**Tuning the mean nearest-neighbour distance of Zr3HfN4 (Cmmm) by shear strain between [100] and [001]**

For Zr3HfN4 (Cmmm), at which shear strain between [100] and [001] does the mean nearest-neighbour distance come to 2.2337 Å within 0.0010 Å? This is settled by PBEsol calculations in VASP. The set-up allows 0, +1.12, +2.25 and +3.38 % only, so any answer has to come from one of these.

Starting at 0 %, the result is 2.2530 Å. As the opening run used the end-most setting and the result was too high, the search can only go one way from here. +1.12 % gave 2.2437 Å. On a straight line through the last two results, the target would lie at about +2.3 %. The nearest setting to hand is +2.25 %. It gives 2.2343 Å. That is within the tolerance of the target, so the search stops here after three runs.